At which biaxial strain in the (001) plane does the density of Si4Ge4PbC (Imm2) reach 5.21 g/cm³, within 0.01 g/cm³? Calculations with LDA in CP2K 2026.2 answer this. Calculations can be done at 0, +1, +2 and +3 % and at no other setting.

The first value, obtained at 0 %, is 5.26 g/cm³. It is known that stretching a crystal usually lowers its density. With the current value too high, the search continues at +1 %, which yields 5.21 g/cm³. The result lies close enough to 5.21 g/cm³, so the search stops after two runs.